# Tuning the band gap of HfC (zinc blende) through the thickness of a film with (110) faces

This study searches for the thickness of a film with (110) faces that brings the band gap of HfC (zinc blende) to 0.335 eV, to within 0.020 eV, using PBEsol calculations in VASP 6.6.1. Runs can be performed at 3.5, 7.1, 10.6 and 14.1 Å, and at no settings in between.

The search begins at 14.1 Å, with a result of 0.146 eV. The opening run sat at one end of the available settings, and the value it produced was too low. The remaining candidates all lie on one side, so 10.6 Å comes next. Its result is 0.161 eV.

Moving on in the same direction, the next run at 7.1 Å yields 0.325 eV, as the previous step was not large enough. That value is close enough to the target of 0.335 eV, and no further runs are needed.